Task: find which of 12 bromine-doped crystals has a substitution energy of 0.446 eV within 0.060 eV, calculating the substitution energy with PBEsol in VASP for one candidate at a time.

Known distances to the site's neighbours of the candidates, from earlier calculations:

\begin{tabular}{lrrr}
\hline
candidate & crystal structure & defect & mean distance to neighbours (Å) \\
\hline
Sb2TeSeS & P-1 & Br-doped, cell of 30 atoms & 3.01 \\
LaTe & rock salt & Br-doped, cell of 32 atoms & 3.15 \\
InAuTe2 & R3m & Br-doped, cell of 28 atoms & 3.10 \\
Cd4TeSe3 & Cm & Br-doped, cell of 32 atoms & 2.88 \\
Cs2AgSbCl6 & Fm-3m & Br-doped, cell of 30 atoms & 2.75 \\
GeSb2Te4 & R-3m & Br-doped, cell of 28 atoms & 3.26 \\
Mg2Hg2SeS3 & Fmm2 & Br-doped, cell of 32 atoms & 2.88 \\
NaPt2Se3 & P6\_3mc & Br-doped, cell of 24 atoms & 2.65 \\
MgSe2 & Pa-3 & Br-doped, cell of 24 atoms & 2.75 \\
MgZnCdO3 & Cm & Br-doped, cell of 24 atoms & 2.59 \\
MgCdS2 & R3m & Br-doped, cell of 28 atoms & 2.80 \\
Mg4Te2SeS & Amm2 & Br-doped, cell of 32 atoms & 2.84 \\
\hline
\end{tabular}

Earlier results for bromine-doped crystals show that those with a larger distance to the site's neighbours mostly have a lower substitution energy. This guides the choice.

For Br-doped Sb2TeSeS, tried first, the substitution energy comes out at −0.112 eV. Below the target, so a smaller distance to the site's neighbours is needed: Br-doped Cd4TeSe3, at 2.88 Å, gives 0.461 eV. This is the crystal sought. The search took two runs.